**Density of ZnPt (P4/mmm) as a function of biaxial strain in the (001) plane**

Search over biaxial strain in the (001) plane for ZnPt (P4/mmm). Goal: density = 14.854 g/cm³ within 0.020 g/cm³. Runs: PBE, GPAW 26.7.0. Runs are available only at -3.6, -2.4, -1.2 and 0 %.

Run 1, at -3.6 %: 15.208 g/cm³. -2.4 % was chosen next because stretching a crystal usually lowers its density and the value so far is too high. It gives 15.058 g/cm³. From a linear fit to the last two runs, target near -0.8 %. Closest setting -1.2 % gives 14.942 g/cm³. A line through the last two results gives about -0.3 %. Nearest setting is 0 %, result 14.858 g/cm³. This is within the tolerance around the target of 14.854 g/cm³, so the search ends here after four runs.